The question addressed here is at which share of Se replaced by S the band gap of ZrHfSe4 (single layer) reaches 0.61 eV, within 0.03 eV, and calculations with GPAW at the PBEsol level are used to answer it. In practice this question can only be addressed at 0, 37.5, 62.5, 75 and 100 %, since these are the only settings at which runs are possible.

The opening run is made at 100 % and returns 1.01 eV.

A value that is too high at the very end of the range leaves only the settings on one side to be tried, and the search accordingly moved to 62.5 %, where the result was 0.61 eV.

This lies within the tolerance, and the search ended there.